For Sc2GaInO6 (R3), the biaxial strain in the (0001) plane is sought at which the band gap comes to 2.92 eV (within 0.01 eV). The runs use PBE in VASP. Only the settings 0, +0.5, +1 and +1.5 % are available for runs.

First run: 0 %, giving 3.04 eV. The value from the first run, taken at an end of the range, is too high. This leaves the settings on one side only, and +0.5 % comes next, giving 3.00 eV.

By a straight line through the last two points, the target lies at about +1.50 %. +1.5 % is nearest and gives 2.92 eV. This matches the target of 2.92 eV within the tolerance, so the search ends after three runs.

The table lists every run, in order of execution.

```
strain (%)  band gap (eV)
0                    3.04
0.5                  3.00
1.5                  2.92
```